## Selection by mean nearest-neighbour distance among crystals of space group P3m1

Which of 10 crystals of space group P3m1 has a mean nearest-neighbour distance of 2.445 Å, within 0.030 Å? The mean nearest-neighbour distance is calculated with LDA in GPAW, one candidate at a time.

Each candidate's mean atomic mass is known beforehand and listed below.

```json
[
  {"candidate": "WMoGe", "mean atomic mass (u)": 117.47},
  {"candidate": "Al4As3P", "mean atomic mass (u)": 45.46},
  {"candidate": "AlCuAg", "mean atomic mass (u)": 66.13},
  {"candidate": "AlBPN", "mean atomic mass (u)": 20.69},
  {"candidate": "In4TeSe2S", "mean atomic mass (u)": 97.11},
  {"candidate": "In6SbAs5", "mean atomic mass (u)": 98.77},
  {"candidate": "Ge2PbC", "mean atomic mass (u)": 91.12},
  {"candidate": "Mg3ZnS4", "mean atomic mass (u)": 33.32},
  {"candidate": "NbSi7C8", "mean atomic mass (u)": 24.10},
  {"candidate": "MgZnSe2", "mean atomic mass (u)": 61.91}
]
```

Earlier results for crystals of space group P3m1 show that a higher mean atomic mass mostly goes with a larger mean nearest-neighbour distance. This guides the choice among the candidates.

The first candidate is Mg3ZnS4, with a mean nearest-neighbour distance of 2.367 Å. Too low. Next is Al4As3P, whose mean atomic mass is higher at 45.46 u, giving 2.406 Å. By a straight line through the last two results, the target lies at a mean atomic mass of about 57.60 u. MgZnSe2 (61.91 u) is nearest and yields 2.441 Å. With the result inside the tolerance of the target, this crystal is the one sought. The search took three runs.